Target density of Cr2Mo5 (Fmmm): determination of the biaxial strain in the (001) plane

Target: a density of 9.71 g/cm³ for Cr2Mo5 (Fmmm), within 0.02 g/cm³, set by biaxial strain in the (001) plane. Runs use PBEsol in SIESTA. Calculations are available only at -1, 0, +1 and +2 %.

Starting at 0 % gives 9.67 g/cm³. The value so far is too low. Since stretching a crystal usually lowers its density, the next setting is -1 %, which gives 9.78 g/cm³. No setting meets the tolerance. The target 9.71 g/cm³ lies between the results for -1 % and 0 %, but neither is close enough. The nearest is 0 %, with 9.67 g/cm³. Linear interpolation reaches the target at about -0.4 %.